We look for the biaxial strain in the (001) plane that gives Mg5ZnO6 (C2/m) an in-plane stress of −7.684 GPa, to within 0.700 GPa. Each run is a PBE calculation in VASP 6.6.1. Each run must use one of the listed settings. These are -2, -1, +1 and +2 %.

The search begins at −1 %, with a result of −3.670 GPa. Here the result is too high. It is known that more stretching needs more tensile stress. Following this, we try −2 %. It yields −7.634 GPa. Close enough. The target of −7.684 GPa is reached, and the search ends after two runs.